Solution: choosing the biaxial strain in the (001) plane that gives W2B (I4/mcm) its wanted volume per atom

The task is to find the biaxial strain in the (001) plane at which W2B (I4/mcm) has a volume per atom of 12.155 Å³, within 0.020 Å³. The runs use PBE in Quantum ESPRESSO. At settings other than -3, -2, -1 and 0 %, no runs are possible.

A first calculation at 0 % yields 12.418 Å³. Known from physics: stretching a crystal usually gives it more volume. With the current value too high, the search moves to -2 % and obtains 12.162 Å³. That result is close enough to the target of 12.155 Å³, and the search stops after two runs.